The strain along [001] under uniaxial stress at which the uniaxial stress of Al2Ni4BiSb (Pm) equals 0.37 GPa, to within 0.08 GPa, is found by calculations in SIESTA with AM05. Runs can be carried out at -1, -0.5, +0.5 and +1 % and at no other setting.

At −0.5 %, the first run yields −0.43 GPa. The value so far is too low. Since more stretching needs more tensile stress, the next run uses +0.5 %. It gives 0.38 GPa. The result lies within the tolerance, and the search stops here, after two runs. Interpolation places exactly 0.37 GPa at roughly +0.488 %.